## Number of layers as a control on the ionisation energy of GaSe (P-6m2)

We ask at which number of layers the ionisation energy of GaSe (P-6m2) reaches 5.523 eV, within 0.030 eV, and answer this with LDA calculations in VASP 6.6.1. Structural relaxation had been carried out beforehand with PBE+D3(BJ), and these structures were used without change. It should be kept in mind that the calculations were restricted to 1, 2, 3 and 4 layers.

A first calculation at 4 layers gives a value of 5.405 eV. With the extreme setting already giving too low a value, the search can only proceed in one direction. The next run therefore uses 3 layers, and the value it gives is 5.520 eV. With the result now inside the tolerance, the search ends. It required two runs in all.